# Search over biaxial strain in the (001) plane for a set density in BiSbO4 (Cmmm)

Target: a density of 7.551 g/cm³ for BiSbO4 (Cmmm), within 0.020 g/cm³. The setting varied is biaxial strain in the (001) plane, and each run uses LDA in CP2K 2026.2. No settings other than -1.6, -0.8, 0, +0.8 and +1.6 % are available for calculation.

First run: 7.667 g/cm³ at 0 %. +1.6 % is chosen next because the value is too high and stretching a crystal usually lowers its density. It gives 7.511 g/cm³. Since the results at 0 % and +1.6 % bracket the target, +0.8 % is tried next and gives 7.589 g/cm³. The target of 7.551 g/cm³ sits between the results for +0.8 % and +1.6 %, two neighbouring settings, and neither is close enough. +0.8 % gives the nearer value, 7.589 g/cm³. A linear fit between the two suggests about +1.19 %.

All runs described above are listed below in the order in which they were carried out.

<table>
<tr><th>strain (%)</th><th>density (g/cm³)</th></tr>
<tr><td>0</td><td>7.667</td></tr>
<tr><td>1.6</td><td>7.511</td></tr>
<tr><td>0.8</td><td>7.589</td></tr>
</table>